Searching point defects in crystals that contain manganese for a target maximum gap near the Fermi level

Our task is to find, among 9 point defects in crystals that contain manganese, a crystal with a maximum gap near the Fermi level of 0.754 eV, within 0.030 eV. Each candidate gets its own PBE calculation in VASP. From earlier calculations we already have the change in volume per atom of each candidate, and we put them in a table.

| candidate | crystal structure | defect | change in volume (%) |
|---|---|---|---|
| Mg3MnTe4 | P-4m2 | Sb-doped, cell of 32 atoms | 2.153 |
| MnCO3 | R-3c | Fe-doped, cell of 40 atoms | −0.744 |
| MnO2 | P4_2nm | Cl-doped, cell of 36 atoms | 3.493 |
| Li2NbMn3O8 | C2/m | Mg-doped, cell of 28 atoms | −1.108 |
| MnCoF4 | Cmm2 | S-doped, cell of 24 atoms | 2.171 |
| HfMnO3 | R3c | Ga-doped, cell of 40 atoms | 0.505 |
| MgTi2MnO6 | R3 | Sc-doped, cell of 40 atoms | 0.049 |
| TiMnO3 | R-3 | V-doped, cell of 40 atoms | −0.591 |
| MnF2 | P4_2/mnm | Fe-doped, cell of 24 atoms | −1.013 |

For point defects in crystals that contain manganese, earlier results tell us something useful: when the change in volume per atom is larger, the maximum gap near the Fermi level is mostly smaller. So we let the change in volume per atom steer the search.

1. We begin with Sb-doped Mg3MnTe4 and get 0.242 eV.
2. The result is below the target, so we go for a smaller change in volume per atom. With Sc-doped MgTi2MnO6, at 0.049 %, we get 1.093 eV.
3. We take a linear estimate through the last two results: a change in volume per atom of about 0.887 %. The best match left is Ga-doped HfMnO3, at 0.505 %, which gives 0.806 eV.

The target is 0.754 eV, and the results plus the guiding rule place the wanted change in volume per atom somewhere between 0.505 % and 2.153 %. When we check the candidates we have not run yet, none of them has a change in volume per atom in that band. The search therefore ends here, with Ga-doped HfMnO3 closest at 0.806 eV.